## How to find the biaxial strain in the (100) plane that gives ReMoO6 (Cmmm) a wanted density

Using PBE in the unnamed plane-wave code, we calculate the density of ReMoO6 (Cmmm) at several settings of the biaxial strain in the (100) plane, looking for the one that gives 5.365 g/cm³ within 0.010 g/cm³. Runs are available at -1.5, -0.75, 0, +0.75 and +1.5 % and at no other settings.

We start at +1.5 % and get 5.107 g/cm³. The value so far is too low. We know that stretching a crystal usually lowers its density, so the next setting to try is +0.75 %. It gives 5.172 g/cm³. A linear estimate from the last two runs points to about −1.48 %. The nearest setting available is −1.5 %, and there the result is 5.370 g/cm³. This is within the tolerance of the target, so the search ends here after three runs.